At which thickness of a film with (001) faces does MnO (rock salt) have a net spin moment per atom of 2.38 μB? Tolerance 0.01 μB. Runs use PBEsol in VASP. The available settings are 4.3, 8.7, 13 and 17.4 Å. Nothing in between can be run.

First calculation at 17.4 Å gives 2.28 μB.

Too low at the first run, which sat at the edge of the settings. So we can only go one way. The next run uses 13 Å. Result: 2.33 μB.

Closer, still short. Further to 8.7 Å. Result: 2.35 μB.

Right direction, not far enough. Next: 4.3 Å. It gives 2.38 μB.

This is within the tolerance of the target. The search ends.